# Locating the share of Cu replaced by Ag at which AlNiCu3 (Cm) attains a prescribed Sommerfeld coefficient

Calculations with PBEsol+DMFT in w2dynamics are used to determine the share of Cu replaced by Ag at which AlNiCu3 (Cm) attains a Sommerfeld coefficient of 2.586 mJ/(K²·mol of atoms), to within 0.050 mJ/(K²·mol of atoms). The crystal structures used here had been relaxed beforehand with r2SCAN. DMFT describes the paramagnet at 600 K. The calculations, however, can be carried out only at the settings 0, 50, 83.3 and 100 %, and the answer must therefore be sought among these values.

Starting at 50 %, one obtains 2.465 mJ/(K²·mol of atoms).

As the result is too low and one run is not enough to tell the direction, we try 83.3 % next, which gives 2.597 mJ/(K²·mol of atoms).

The value is within the tolerance, so the search stops at this point.